To find the thickness of a film with (001) faces for which the mean nearest-neighbour distance of LiScO2 (P4_12_12) equals 1.9247 Å within 0.0010 Å, we run a series of r2SCAN calculations in VASP 6.6.1. The choice is restricted to the settings 4.9, 6.6, 8.2 and 9.9 Å, since runs are possible at these values only.

The first run, at 9.9 Å, gives 1.9285 Å. Next came 6.6 Å, which gave 1.9085 Å. It was chosen because the first run, made at the outermost setting, had produced a value that was too high, leaving only the settings on one side.

The target lies between the results at 6.6 Å and 9.9 Å, so we try 8.2 Å, which lies between them. It gives 1.9240 Å. At 8.2 Å the result of 1.9240 Å is close enough to 1.9247 Å, so we stop here after three runs.